Candidates: 10 crystals of space group C2. Target band gap: 1.4 eV, within 0.2 eV. Method: PBE in SIESTA 5.4.2, one candidate at a time. Each candidate's mean atomic mass is listed below. No calculation is needed for it.

```json
[
  {"candidate": "Ga4In4Sb3As3P2", "mean atomic mass (u)": 86.9},
  {"candidate": "CuAuSn4Pb4", "mean atomic mass (u)": 156.4},
  {"candidate": "TiGe2O6", "mean atomic mass (u)": 32.1},
  {"candidate": "Na4SiCS6", "mean atomic mass (u)": 27.0},
  {"candidate": "Ga4P3F3", "mean atomic mass (u)": 42.9},
  {"candidate": "Ta3NbP4", "mean atomic mass (u)": 95.0},
  {"candidate": "Si3GeO8", "mean atomic mass (u)": 23.7},
  {"candidate": "Sc3Ga2InN6", "mean atomic mass (u)": 39.4},
  {"candidate": "CaZn2O3", "mean atomic mass (u)": 36.5},
  {"candidate": "Al2GaIn2N5", "mean atomic mass (u)": 42.3}
]
```

Earlier results for crystals of space group C2 show a trend. Those with a higher mean atomic mass mostly have a smaller band gap. This guides the choice.

First up: CuAuSn4Pb4, with a calculated band gap of 0.0 eV.

Too low. Ta3NbP4, with a lower mean atomic mass of 95.0 u, comes next. It yields 0.0 eV.

The result falls short of the target. So the search moves to a lower mean atomic mass, picking Al2GaIn2N5 (42.3 u). The result is 1.4 eV.

This is the crystal that was looked for. The search took three runs.